The search covers 13 crystals that contain molybdenum and looks for a formation energy of -0.56 eV/atom within 0.02 eV/atom. Each candidate is calculated in turn with PBE+D3(BJ) in VASP. The following volumes per atom come from earlier calculations on the candidates.

<table>
<tr><th>candidate</th><th>structure</th><th>volume per atom (Å³)</th></tr>
<tr><td>W2MoSnS8</td><td>P-6m2</td><td>18.416</td></tr>
<tr><td>NbWMo2S8</td><td>P-6m2</td><td>17.595</td></tr>
<tr><td>TaMoTe2S2</td><td>P3m1</td><td>21.203</td></tr>
<tr><td>Mo4TeSe3S4</td><td>P3m1</td><td>18.945</td></tr>
<tr><td>WMoSe3S</td><td>P3m1</td><td>19.152</td></tr>
<tr><td>WMo2SnTe8</td><td>Pm</td><td>25.448</td></tr>
<tr><td>WMoSe2S2</td><td>Pm</td><td>18.603</td></tr>
<tr><td>NbWMo2Se8</td><td>Imm2</td><td>20.041</td></tr>
<tr><td>TaW2MoS8</td><td>P-6m2</td><td>17.695</td></tr>
<tr><td>VMo2SnS8</td><td>P-6m2</td><td>18.171</td></tr>
<tr><td>WMoSe4</td><td>Pmn2_1</td><td>20.266</td></tr>
<tr><td>ZrWMo2S8</td><td>Pmm2</td><td>18.174</td></tr>
<tr><td>V2WMoS8</td><td>P3m1</td><td>16.890</td></tr>
</table>

Earlier results for crystals that contain molybdenum indicate that those with a larger volume per atom mostly have a higher formation energy, and the search uses this.

The first candidate is ZrWMo2S8, with a formation energy of -1.03 eV/atom.

The result lies below the target, so the search moves to a larger volume per atom. TaMoTe2S2, at 21.203 Å³, gives -0.64 eV/atom.

Since the value is too low, the next candidate is WMo2SnTe8, whose volume per atom is larger (25.448 Å³). Result: -0.07 eV/atom.

The search ended without a match. Based on the results so far and the search rule, the wanted crystal should have a volume per atom between 21.203 Å³ and 25.448 Å³, but no untried candidate falls in that range. The closest result was that of TaMoTe2S2, at -0.64 eV/atom.